Using PBEsol in GPAW, we look for the pressure that brings the mean nearest-neighbour distance of TiCu (P4/nmm) to 2.550 Å, within 0.002 Å. Now, runs can be done at 0, 1.5, 3 and 6 GPa, but not at any other setting.

First we try 0 GPa. That gives 2.568 Å.

The value so far is too high, and since pressure usually brings the atoms closer together, the next setting to try is 1.5 GPa, which gives 2.559 Å.

Drawing a straight line through the last two points puts the target near 3.0 GPa, so we go to 3 GPa, the closest available setting, and get 2.551 Å.

This lands close enough to 2.550 Å, so we are done after three runs.

If you want the whole sequence at a glance, every run so far is in the table below, in the order it was made.

| pressure (GPa) | mean nearest-neighbour distance (Å) |
|---|---|
| 0 | 2.568 |
| 1.5 | 2.559 |
| 3 | 2.551 |